The question is which of 11 crystals that contain silicon has a mean nearest-neighbour distance of 2.3554 Å, within 0.0300 Å. The mean nearest-neighbour distance is calculated for one candidate at a time with PET-MAD-S 1.6 in UPET.

As a guide, the mean atomic mass of all candidates is listed here.

| candidate | structure | mean atomic mass (u) |
|---|---|---|
| CaAlSi | P-6m2 | 31.7 |
| Si6SnC9 | P3m1 | 24.7 |
| TiNbSi2 | Pmmm | 49.2 |
| Hf2Si3Ge5 | I-4m2 | 80.4 |
| Nb2Si3C5 | R3m | 33.0 |
| Ta5Si3 | P6_3/mcm | 123.6 |
| ZrVSiGe | Pm | 60.7 |
| Si4GeC5 | Imm2 | 24.5 |
| HfTiV2Si4 | Pmmm | 55.1 |
| Si21GeSn2 | Cmm2 | 37.5 |
| NbSiC | P4/nmm | 44.3 |

In crystals that contain silicon, the mean atomic mass and mean nearest-neighbour distance have tended to move together in earlier results: a higher mean atomic mass mostly means a larger mean nearest-neighbour distance. That guides the search. The first candidate is HfTiV2Si4, with a mean nearest-neighbour distance of 2.5453 Å. Too high, so the next choice is Si21GeSn2, whose mean atomic mass is lower at 37.5 u. The result is 2.3728 Å. With this result the crystal counts as a match for 2.3554 Å, and no further candidates need to be checked.